Searching films that contain cadmium for a wanted band gap

There are 8 films that contain cadmium to choose from. We look for one with a band gap of 1.7 eV, within 0.1 eV. The band gap is calculated with PBE in VASP, one candidate at a time.

Earlier calculations give the mean nearest-neighbour distance of every candidate. These values are listed below.

\begin{tabular}{lrrr}
\hline
candidate & crystal structure & film & mean nearest-neighbour distance (Å) \\
\hline
CdSn2Te3(10-10) & P-3m1 & 7.8 Å & 2.9343 \\
CdTe(10-10) & wurtzite & 4.0 Å & 2.7984 \\
In3Cd2Te5(110) & – & 11 Å, Cd at the surface & 3.0086 \\
SrCdSi3(100) & I4mm & 9.3 Å & 2.6453 \\
CdHgAsI(11-20) & R3m & 9.2 Å & 2.6200 \\
CdZnS2(11-20) & P3m1 & 8.0 Å & 2.3614 \\
CdNiSb4(001) & P2\_1/c & 13.3 Å & 2.6669 \\
Zn4CdTe4S(100) & Imm2 & 6.5 Å & 2.5290 \\
\hline
\end{tabular}

For films that contain cadmium, earlier results link two properties. A larger mean nearest-neighbour distance mostly comes with a smaller band gap. We pick candidates with this in mind.

1. First comes CdNiSb4(001). The calculated band gap is 0.0 eV.
2. This is too low. So we pick a crystal with a smaller mean nearest-neighbour distance: CdZnS2(11-20), with 2.3614 Å. It gives 2.1 eV.
3. The result is above the target. The next candidate should have a larger mean nearest-neighbour distance. We take Zn4CdTe4S(100), whose mean nearest-neighbour distance is 2.5290 Å. It gives 1.7 eV.

Zn4CdTe4S(100) gives 1.7 eV, which is within the tolerance. The search is complete after three runs.